# ScAl2Ga3N6 (Cm): adjusting share of Ga replaced by In to reach a chosen volume per atom

This section searches for the share of Ga replaced by In that brings the volume per atom of ScAl2Ga3N6 (Cm) to 11.893 Å³, within 0.100 Å³. All runs use PET-OMat-S in UPET 0.3.1. Our runs are limited to the settings 0, 33.3, 66.7 and 100 %.

At 33.3 %, our first run yields 12.514 Å³.

The value lies above the target. Since a single run does not tell us the direction, we try 0 % next and obtain 11.834 Å³.

The search stops here, with two runs in total, because this value matches 11.893 Å³ closely enough.